### Screening crystals of space group R3m that contain phosphorus for a specified lattice parameter a

Which of 9 crystals of space group R3m that contain phosphorus has a lattice parameter a of 3.90 Å, within 0.02 Å? The lattice parameter a is calculated with MACE-MPA-0+D3(BJ) in MACE, one candidate at a time.

For all candidates the mean atomic mass is known and listed below.

| candidate | mean atomic mass (u) |
|---|---|
| Al4GaSb4P | 70 |
| GaAlP2 | 40 |
| AlGa3P4 | 45 |
| Al2GaIn4P7 | 57 |
| Ga3BP4 | 43 |
| GaBP2 | 36 |
| Al2PN | 25 |
| Al4SbAsP2 | 46 |
| Ga4SbAsP2 | 67 |

Earlier results for crystals of space group R3m that contain phosphorus show that a higher mean atomic mass mostly goes with a larger lattice parameter a. This guides the choice of candidates.

For Al2GaIn4P7, the first candidate, the lattice parameter a is 4.04 Å. This is too high, so the next candidate has a lower mean atomic mass: Al4SbAsP2, with 46 u. It gives 3.97 Å. Drawing a straight line through the two most recent results points to a mean atomic mass of roughly 35 u. Among the candidates left, GaBP2 lies closest, at 36 u, and its calculation returned 3.46 Å. The last two results, joined by a straight line, suggest a mean atomic mass of about 45 u. The nearest candidate still available is AlGa3P4 at 45 u. It gives 3.86 Å. After four runs, no crystal was found. The results so far and the guiding rule place the mean atomic mass of the wanted crystal between 45 u and 46 u. None of the remaining candidates lies in this interval. The nearest value was that of AlGa3P4, 3.86 Å.